## Selection of crystals that contain mercury by density

This entry searches 15 crystals that contain mercury for a density of 2.894 g/cm³, within 0.300 g/cm³. Each candidate is calculated in turn with PBEsol in VASP 6.6.1. Known values of mean atomic mass for the candidates:

```
candidate            mean atomic mass (u)
CsRbMnHgF6 (P4/nmm)                 58.79
HgPtSi2 (P-3m1)                    112.96
K4ZnHgCl8 (Pm)                      50.43
Cs2HgI4 (P2_1)                     139.14
InHg3 (I4/mmm)                     179.15
MgHg2Te3 (P3m1)                    134.71
ZnHg3Te2S2 (P3m1)                  123.31
HgSnS2 (P3m1)                       95.86
Zn3Cd2HgSe6 (P3m1)                  91.28
AlGa3Hg2Se4 (Cm)                    95.32
MgZn2HgO4 (Ima2)                    52.46
NiHg4 (Im-3m)                      172.21
NaHg2 (P6/mmm)                     141.39
ZnCdHgTe3 (Imm2)                   126.86
MgZnHg6Se2S6 (Cm)                  102.72
```

Earlier data on crystals that contain mercury link the mean atomic mass to the density. A higher mean atomic mass there mostly means a higher density. This directs the search.

The search starts with Zn3Cd2HgSe6. The result is 5.972 g/cm³. This is too high. A crystal with a lower mean atomic mass is next: K4ZnHgCl8, with 50.43 u. It gives 2.838 g/cm³. That is close enough to 2.894 g/cm³. This crystal is the one looked for.